For Zr4HfO10 (R-3m), I'm looking for the pressure that gives a volume per atom of 10.493 Å³ ± 0.020 Å³, using PBEsol in the unnamed code. The settings we could run are 0, 4, 8 and 12 GPa. Nothing in between was computed.

At 0 GPa the result is 10.796 Å³. Pressure lowers the volume per atom. Given that the value is too high, 8 GPa is the sensible next setting, and it gives 10.485 Å³.

Good enough. The search ends here, after two runs in total. An interpolation between runs puts exactly 10.493 Å³ at about 7.79 GPa.